To find which of 17 single layers that contain sulfur reaches a minimum direct gap of 2.126 eV to within 0.050 eV, candidates were calculated in turn using r2SCAN as implemented in GPAW.

The candidates and their mean nearest-neighbour distance, as known from earlier calculations, are set out below.

```
candidate   mean nearest-neighbour distance (Å)
In4TeSe2S                                 2.631
Hf3SeS5                                   2.560
Al6Te3SeS2                                2.456
W2TeS3                                    2.457
Hf2SeS3                                   2.566
ZrSn2Se3S3                                2.591
PdS2                                      2.174
CdS                                       2.669
Ga4TeSe2S                                 2.448
ScGe2SbS5                                 2.631
GaSBr                                     2.453
BeSiCS                                    1.892
Al3Se2S                                   2.395
InGeBiS4                                  2.613
Al3TeSeS                                  2.425
ScGeBiS4                                  2.643
Ge2Sb2S5                                  2.675
```

Among single layers that contain sulfur, a larger mean nearest-neighbour distance has in earlier results mostly gone with a smaller minimum direct gap, which served as a guide in choosing the next candidate. The search begins with W2TeS3, which gives 1.702 eV. The result lies below the target, and the search moves to a smaller mean nearest-neighbour distance. For Al3Se2S (2.395 Å) the calculation yields 2.323 eV. Drawing a straight line through the last two points suggests a mean nearest-neighbour distance of roughly 2.415 Å, and Al3TeSeS, at 2.425 Å, is the closest candidate left. Its value is 2.151 eV. Its result meets the target of 2.126 eV within the tolerance, which identifies it as the crystal sought.